Question: at which biaxial strain in the (0001) plane does MgGeN2 (R3m) reach a mean nearest-neighbour distance of 1.888 Å, to within 0.001 Å? The answer comes from PBEsol calculations run in VASP 6.6.1. The available runs cover -0.75, 0, +0.75 and +1.5 %, and nothing in between or beyond.

A first calculation at +0.75 % comes out at 1.882 Å.

The value so far is too low. Since stretching a crystal usually moves its atoms apart, the next setting to try is +1.5 %, which gives 1.888 Å.

That is within the tolerance, so the search stops here.